Using the unnamed code with r2SCAN, candidates among 10 crystals that contain titanium are calculated one by one until one has a formation energy of -3.60 eV/atom, within 0.07 eV/atom.

Earlier calculations give the mean nearest-neighbour distance of each candidate:

| candidate | mean nearest-neighbour distance (Å) |
|---|---|
| Ti5Cu3 (P4/mmm) | 2.685 |
| Zr2TiN3 (P-3m1) | 2.223 |
| HfTi2Nb3N6 (Pmm2) | 2.159 |
| TiRu2MoN4 (P3m1) | 2.039 |
| Ti4NiPt3Si8 (Pm) | 2.425 |
| ZrHf2TiO8 (Pmm2) | 2.020 |
| ZrTiSi2Ge2 (C2) | 2.638 |
| ZrTi2TaN4 (C2/m) | 2.131 |
| TiTaAl5Mo (P4/mmm) | 2.764 |
| Zr2Ti2SiGe (P4mm) | 2.632 |

For crystals that contain titanium, earlier results link a larger mean nearest-neighbour distance with a higher formation energy in most cases. Candidates are picked with this in mind.

1. Starting with Zr2Ti2SiGe, the formation energy comes out at -0.48 eV/atom.
2. To bring the value down, ZrHf2TiO8 is chosen (mean nearest-neighbour distance 2.020 Å, smaller). Result: -3.57 eV/atom.

Match found. The search ends with this crystal.